The question for Ni2Pd2SiGe3 (Pm) is at which biaxial strain in the (001) plane its mean nearest-neighbour distance reaches 2.395 Å, within 0.001 Å. We answer it with PBE calculations in VASP. We can run the calculations at 0, +1.2, +2.4 and +3.6 % and at no other settings.

Our first run is at +2.4 %. It comes out at 2.404 Å. So far the result is too high. We know that stretching a crystal usually moves its atoms apart, so that points to 0 % as the next setting. It gives 2.395 Å. Close enough to the target of 2.395 Å, so we are done after two runs.